One of 13 crystals that contain lithium is to be found whose band gap is 5.467 eV, to within 0.200 eV. HSE06 calculations in VASP treat one candidate at a time.

Each candidate's formation energy, as found in earlier calculations, is given in the table.

```
candidate      structure  formation energy (eV/atom)
KLi7O4             P-43m                       −1.57
NaLi3C2O6          P-3m1                       −1.78
KLiZnTe2           I-4m2                       −0.99
Li2AlGaTe4            Pc                       −0.81
Li6PClO5           F-43m                       −2.31
Sr2LiAuO4         P4/mmm                       −1.92
LiScO2              R-3m                       −3.02
LiMgSb      half-Heusler                       −0.44
BaLiCuO2            Imma                       −1.75
LiGaHg2Te4           I-4                       −0.51
Li2GeTe3            Imm2                       −0.60
LiTa2AgO6             R3                       −2.45
Li3AlGa2O6            Cm                       −2.15
```

Guide: among crystals that contain lithium, earlier results link a higher formation energy with a smaller band gap in most cases.

For Sr2LiAuO4, the first candidate, the band gap is 3.042 eV.

Too low, so next a crystal with a lower formation energy: LiScO2, at −3.02 eV/atom. It gives 5.348 eV.

That is the crystal we were looking for, found after two runs.